To find the biaxial strain in the (0001) plane at which the volume per atom of HfSnO3 (R-3) comes to 17.04 Å³ within 0.04 Å³, we ran rev-vdW-DF2 calculations in VASP 6.6.1. Only the settings -3, -1.5, 0, +1.5 and +3 % were available for the runs.

We started at 0 %, which gave 17.24 Å³. Because stretching a crystal usually gives it more volume and the last result was too high, the next setting followed directly: −1.5 %. Its run gave 17.03 Å³. The value was within the tolerance, so we stopped after two runs.